The question was which of 9 crystals of space group P-42m that contain nitrogen has a maximum zone-centre phonon frequency without LO shift of 725.0 cm⁻¹, within 3.0 cm⁻¹. The maximum zone-centre phonon frequency without LO shift had to be calculated with PET-MAD-S 1.6 in UPET for one candidate at a time. For each candidate, the mean nearest-neighbour distance has been calculated previously and is given in the following table.

| candidate | mean nearest-neighbour distance (Å) |
|---|---|
| YAlGa2N4 | 1.9758 |
| ScAl5Ga2N8 | 1.9152 |
| YGa6InN8 | 1.9974 |
| ScGa6InN8 | 1.9804 |
| ScAl2GaN4 | 1.9390 |
| ScAlGa2N4 | 1.9443 |
| In4As2PN | 2.3758 |
| YAl2GaN4 | 1.9723 |
| Al5Ga2AsN8 | 1.9153 |

The search was guided by a trend seen in earlier results for crystals of space group P-42m that contain nitrogen, namely that a larger mean nearest-neighbour distance mostly comes with a lower maximum zone-centre phonon frequency without LO shift. The first candidate was ScGa6InN8, for which the maximum zone-centre phonon frequency without LO shift came out as 703.9 cm⁻¹. To bring the value up, the next crystal needed a smaller mean nearest-neighbour distance. I took ScAlGa2N4, with 1.9443 Å, and the result was 716.2 cm⁻¹. Joining the last two results by a straight line suggests a mean nearest-neighbour distance of about 1.9185 Å. I took Al5Ga2AsN8 (1.9153 Å), the nearest of those left, and obtained 763.2 cm⁻¹. The last two results, taken on a straight line, point to a mean nearest-neighbour distance of about 1.9389 Å. With 1.9390 Å, ScAl2GaN4 comes nearest of the remaining candidates, and its result was 726.8 cm⁻¹. This crystal is therefore the one sought, found after four runs.